Search over biaxial strain in the (0001) plane for a target band gap of ScGaO3 (R3c)

The aim is to find the biaxial strain in the (0001) plane at which ScGaO3 (R3c) has a band gap of 3.69 eV to within 0.02 eV. Each run is a PBE calculation in VASP. Calculations are available only at -2, -1, 0, +1 and +2 %.

The first run, at +2 %, gives 3.25 eV. At the end of the range, the first run fell short of the target. That leaves the settings on one side only. With 0 %, the result is 3.57 eV. A straight line through the last two runs reaches the target at about -0.8 %. The nearest available setting is -1 %, which gives 3.66 eV. The direction is right, so the search continues further, to -2 %, and obtains 3.70 eV. This meets the target within the tolerance, which ends the search. The interpolated setting for exactly 3.69 eV is about -1.75 %.